## CoCu (Cmmm): reaching a target lattice parameter c by varying the pressure

We want to find the pressure at which the lattice parameter c of CoCu (Cmmm) reaches 4.09 Å, within 0.01 Å. To answer this, we run PBEsol calculations in Quantum ESPRESSO. Keep in mind that runs are possible at 0, 5, 10 and 20 GPa and at no other settings.

We begin at 0 GPa, which gives 4.17 Å. The result is too high. Physics helps with the next choice here: pressure usually shortens the lattice parameters. Following this, we move to 5 GPa, which gives 4.13 Å.

Fitting a straight line to the last two points, we expect the target at roughly 10.0 GPa. The closest available choice, 10 GPa, yields 4.09 Å. The value at 10 GPa, 4.09 Å, lies within the tolerance, and we stop here after three runs.